In this search, the setting that changes is the pressure, and the goal is a density of 5.804 g/cm³ for BaZrAl2O6 (R32), within 0.007 g/cm³. All runs use rigid-ion Morse in LAMMPS. Only the following settings can be computed: 0, 1.5, 3 and 4.5 GPa.

Starting at 0 GPa, the calculation returns 5.753 g/cm³.

The value so far is too low. Since pressure raises the density, the next setting to try is 1.5 GPa, on the side this points to. It gives 5.802 g/cm³. This is close enough to the target of 5.804 g/cm³, so the search stops after two runs.